The density of TiRuO4 (P2_1/c) is to be brought to 5.82 g/cm³, within 0.01 g/cm³, by choosing the biaxial strain in the (010) plane. Each run is a PBE calculation in the unnamed code. The runs are restricted to 0, +1, +2 and +3 %, and no other settings are available.

At 0 % the result is 6.01 g/cm³. The current result is too high. Given that stretching a crystal usually lowers its density, +1 % is the sensible next choice, and it yields 5.94 g/cm³. Linearly, the target would lie at about +2.7 %. The closest setting available is +3 %. It gives 5.82 g/cm³. This falls within the tolerance, which ends the search.

Below is a summary of every run, listed in the order in which it was done.

\begin{tabular}{lr}
\hline
strain (\%) & density (g/cm³) \\
\hline
0 & 6.01 \\
1 & 5.94 \\
3 & 5.82 \\
\hline
\end{tabular}